Matching a set ionisation energy within a group of films that contain vanadium

We search 16 films that contain vanadium for an ionisation energy of 7.1 eV, within 0.2 eV. Each candidate needs its own calculation. These use r2SCAN in the unnamed plane-wave code.

We start from known values. The table shows the band gap of each candidate, taken from earlier calculations.

\begin{tabular}{lrrr}
\hline
candidate & crystal structure & film & band gap (eV) \\
\hline
VSbO4(100) & I-4m2 & 3.9 Å & 2.675 \\
V2Cd2O7(110) & C2/m & 11.1 Å & 3.091 \\
Mg4VO5(001) & I4/m & 4.2 Å & 0.279 \\
Ca2VN3(001) & C2/c & 17.2 Å & 1.850 \\
Mg2V2O7(110) & C2/m & 15.1 Å & 3.050 \\
TaVO5(100) & Pmn2\_1 & 7.5 Å & 2.333 \\
LuVO4(110) & I4\_1/amd & 7.5 Å & 3.015 \\
NbVO4(110) & I4\_1md & 7.0 Å & 0.473 \\
YVO4(101) & I4\_1/a & 9.1 Å & 3.424 \\
Na3VO4(100) & I-42m & 12.5 Å & 2.975 \\
V2O5(100) & Pmmn & 7.1 Å & 2.326 \\
HfVO4(010) & Cmmm & 6.6 Å & 0.149 \\
V2Mn2O7(010) & C2/m & 12.8 Å & 0.662 \\
VTl2CS(11-20) & P-6m2 & 3.5 Å & 0.689 \\
BiVO4(100) & I4\_1/amd & 7.3 Å & 3.433 \\
Li2VO2F(110) & C2/m & 7.9 Å & 0.639 \\
\hline
\end{tabular}

We know something about films that contain vanadium from earlier results. Their band gap and ionisation energy mostly rise together. So a candidate with a larger band gap likely has a higher ionisation energy.

We begin with V2Cd2O7(110), which gives 7.5 eV. Too high. We move to a smaller band gap and choose VSbO4(100) (2.675 eV). The result is 7.0 eV. This is the crystal we were looking for. The search stops here.